Pressure required for a target mean nearest-neighbour distance in MgZn2O3 (P6_3mc)

The target is a mean nearest-neighbour distance of 1.94 Å for MgZn2O3 (P6_3mc), within 0.01 Å, and the setting to be found is the pressure. All runs use r2SCAN in GPAW. Only the settings 0, 3, 6 and 12 GPa can be used for the calculations.

We start at 0 GPa, which gives 1.97 Å. So far the result is too high. It is known that pressure usually brings the atoms closer together, and this points to 3 GPa as the next setting. That run gives 1.96 Å. The direction was right, but the step was not large enough. A run further on, at 6 GPa, gives 1.94 Å. This is within the tolerance, so the search ends here after three runs.